# Finding the biaxial strain in the (100) plane that gives Sr2TiO4 (I4/mmm) a chosen volume per atom

Goal: a volume per atom of 13.461 Å³ for Sr2TiO4 (I4/mmm), within 0.030 Å³, by choosing the biaxial strain in the (100) plane. Method: r2SCAN, run in the unnamed plane-wave code. Only the settings -1.5, -0.75, 0, +0.75 and +1.5 % are open to us.

The starting point is 0 %. There the value is 13.593 Å³.

At this point the value is too high. A known fact helps here: stretching a crystal usually gives it more volume. It points the search toward -1.5 %. The value for -1.5 % is 13.310 Å³.

By a linear estimate, the target lies at about -0.70 %. The nearest setting available is -0.75 %, which yields 13.450 Å³.

This falls within the tolerance. No further runs are needed.

Here is the full list of runs, in the order in which they were made.

| strain (%) | volume per atom (Å³) |
|---|---|
| 0 | 13.593 |
| -1.5 | 13.310 |
| -0.75 | 13.450 |